The aim is to determine at which strain along [1-100] under uniaxial stress the mean nearest-neighbour distance of BN (P6_3/mmc) reaches 1.448 Å, within 0.001 Å. This is addressed with calculations at the GFN1-xTB level in tblite 0.8.0. Calculations are available only at -1, 0, +1 and +2 %.

A first calculation at 0 % yields 1.446 Å. Stretching a crystal usually moves its atoms apart, as is known. As the value so far is too low, the search continues with +2 %, which produces 1.452 Å. A straight line through the two most recent results suggests the target near +0.7 %. The closest available setting is at +1 %, and there the value is 1.449 Å. This is within the tolerance of the target, and the search ends here.